For WMoTe2S2 (P-6m2), we vary the pressure and calculate the minimum optical phonon frequency with MACE-MPA-0+D3(BJ) in MACE 0.3.16 until it meets 20 cm⁻¹, within 1 cm⁻¹. Only the settings 0, 2, 4 and 6 GPa are available for runs.

At 6 GPa, the first calculation yields 33 cm⁻¹.
Because the first run already sits at an extreme setting and its value is too high, the search can only move in one direction. The next run takes 2 GPa and yields 20 cm⁻¹.
With 20 cm⁻¹ at 2 GPa, the result falls within tolerance, and the search stops after two runs.